### Candidates among crystals that contain lead for a required maximum zone-centre phonon frequency without LO shift

A maximum zone-centre phonon frequency without LO shift of 296.6 cm⁻¹, to within 20.0 cm⁻¹, is sought among 10 crystals that contain lead. One candidate at a time is calculated with PET-MAD-S 1.6 in UPET 0.3.1. Earlier calculations have given the volume per atom for every candidate. These values are collected below.

\begin{tabular}{lrr}
\hline
candidate & structure & volume per atom (Å³) \\
\hline
GePbC14 & Imm2 & 7.98 \\
ZnPbSeS & R3m & 28.30 \\
PbBrCl & Cmmm & 36.10 \\
Si5Sn3Pb6 & R3m & 31.90 \\
SiGe2Pb & R3m & 26.46 \\
PbTiO3 & P4mm & 13.07 \\
CdPb5Te6 & C2/m & 33.89 \\
MgPb2TeSe2 & I4/mmm & 28.47 \\
SnPb2SeS2 & Imm2 & 27.03 \\
Ge4SnPb3 & P3m1 & 31.41 \\
\hline
\end{tabular}

For crystals that contain lead, a lower maximum zone-centre phonon frequency without LO shift has mostly been found together with a larger volume per atom in earlier results, and candidates are chosen on this basis. The search is begun with CdPb5Te6, for which 112.7 cm⁻¹ is obtained. Too low a value calls for a smaller volume per atom, and MgPb2TeSe2, with 28.47 Å³, is calculated next, yielding 169.6 cm⁻¹. By a straight line through the last two points, the target lies near a volume per atom of 16.37 Å³. PbTiO3, with 13.07 Å³, comes closest and gives 703.3 cm⁻¹. A straight line through the last two results puts the target at a volume per atom of about 24.81 Å³. Of the remaining candidates, SiGe2Pb comes nearest (26.46 Å³) and gives 369.2 cm⁻¹. A straight line through the last two results puts the target at a volume per atom of about 29.37 Å³. Of the candidates left, ZnPbSeS comes nearest, at 28.30 Å³. It gives 298.1 cm⁻¹. This is the crystal that was sought, and the search ends after five runs.